**Screening crystals that contain nitrogen for a chosen effective hole mass**

Calculations with optB86b-vdW in VASP 6.6.1 were run on 12 crystals that contain nitrogen, one at a time, to find one whose effective hole mass reached 1.123 mₑ within 0.040 mₑ. The band gap of each candidate was already known from earlier calculations:

<table>
<tr><th>candidate</th><th>structure</th><th>band gap (eV)</th></tr>
<tr><td>GaBPN</td><td>P-6m2</td><td>0.881</td></tr>
<tr><td>Li2GeN2</td><td>I4/mmm</td><td>1.146</td></tr>
<tr><td>Y2Sc5GaN8</td><td>C222</td><td>0.353</td></tr>
<tr><td>AlBN2</td><td>P3m1</td><td>4.249</td></tr>
<tr><td>B2PN</td><td>P-6m2</td><td>0.503</td></tr>
<tr><td>AlB2N3</td><td>I-4m2</td><td>3.253</td></tr>
<tr><td>InAlN2</td><td>P3m1</td><td>0.917</td></tr>
<tr><td>TiSiN2O</td><td>Cc</td><td>2.467</td></tr>
<tr><td>Li2CN2</td><td>I4/mmm</td><td>3.616</td></tr>
<tr><td>ScAlN2</td><td>P4/mmm</td><td>0.700</td></tr>
<tr><td>Li2SiN2</td><td>I4/mmm</td><td>0.784</td></tr>
<tr><td>ScInN2</td><td>R-3m</td><td>1.869</td></tr>
</table>

Among crystals that contain nitrogen, a larger band gap had mostly gone with a larger effective hole mass in earlier results. The search was steered by this.

Started with ScAlN2, which gave 0.288 mₑ.

The last result was below the target. Next was TiSiN2O, chosen for its larger band gap of 2.467 eV, and it gave 2.125 mₑ.

A straight line through the last two results put the target at a band gap of about 1.503 eV. Of those left, Li2GeN2 came nearest (1.146 eV) and gave 1.136 mₑ.

That matched the target of 1.123 mₑ within the tolerance, and the search among crystals stopped here.